We are given 11 crystals with the cubic perovskite structure and need one with a minimum direct gap of 1.05 eV, to within 0.09 eV. Candidates are calculated one by one using PBE in GPAW. These values were computed on structures relaxed beforehand with r2SCAN.

We start from the mean atomic mass, which is known for all candidates:

```
candidate  mean atomic mass (u)
BaTiO3                     46.6
CaZrO3                     35.9
CsCdBr3                    97.0
CsGeBr3                    89.1
CaTiO3                     27.2
CsHgF3                     78.1
SrSnO3                     50.9
BaSnO3                     60.8
CsSnBr3                    98.3
CsPbBr3                   116.0
PbTiO3                     60.6
```

Among crystals with the cubic perovskite structure, earlier results show that the minimum direct gap is mostly smaller where the mean atomic mass is higher. This rule guides the search.

To start, we take PbTiO3, which gives 1.62 eV.

To bring the value down, CsHgF3 is calculated (mean atomic mass 78.1 u, higher): 2.86 eV.

Against the rule of thumb, the result for CsHgF3 moved away from the target, so mean atomic mass is not all that counts. The search continues. To bring the result down, the search picks a crystal with a higher mean atomic mass: CsSnBr3 (98.3 u). It gives 0.45 eV.

The last two results, joined by a straight line, point to a mean atomic mass of about 93.3 u. Nearest among those left is CsCdBr3 (97.0 u), which yields 1.13 eV.

Since this crystal meets the target, the search is complete after four runs.